To find which of 12 crystals of four elements had an effective electron mass of 0.74 mₑ (tolerance 0.04 mₑ), I calculated the effective electron mass candidate by candidate using Quantum ESPRESSO with PBE.

Values of band gap for all candidates were available from earlier calculations, as follows:

```json
[
  {"candidate": "NaAgGeO3", "structure": "Pmm2", "band gap (eV)": 0.5},
  {"candidate": "La4HfTi3O14", "structure": "R-3m", "band gap (eV)": 3.0},
  {"candidate": "AlGaAg2Te4", "structure": "I-4", "band gap (eV)": 0.6},
  {"candidate": "Sr2TiSnO6", "structure": "I4/m", "band gap (eV)": 2.8},
  {"candidate": "YScIn2N4", "structure": "C2/m", "band gap (eV)": 1.7},
  {"candidate": "BaGaCuF6", "structure": "P312", "band gap (eV)": 0.6},
  {"candidate": "Al3BAs2P2", "structure": "Pmm2", "band gap (eV)": 0.7},
  {"candidate": "Al2In3BN6", "structure": "P31m", "band gap (eV)": 0.8},
  {"candidate": "ZrHf2SiSe8", "structure": "Cm", "band gap (eV)": 0.7},
  {"candidate": "Ba2Li2Mg2O5", "structure": "P-3m1", "band gap (eV)": 1.8},
  {"candidate": "Zr4Co4BiSb3", "structure": "P-43m", "band gap (eV)": 1.0},
  {"candidate": "Zr2HfTiS8", "structure": "P-4m2", "band gap (eV)": 0.4}
]
```

Among crystals of four elements, earlier results showed band gap and effective electron mass mostly rising together: a larger band gap usually meant a larger effective electron mass. This guided the choice.

The search began with BaGaCuF6, for which I got 0.59 mₑ. The result fell short, so the next pick was Al2In3BN6, which has a larger band gap (0.8 eV). That gave 0.14 mₑ. The step to Al2In3BN6 led away from the target, against expectation, so the band gap did not tell the whole story. The search continued. Since the value was too low, I went for Ba2Li2Mg2O5, with a larger band gap of 1.8 eV. It came out at 0.71 mₑ. That was within the tolerance of the target, so this crystal was the one I was looking for.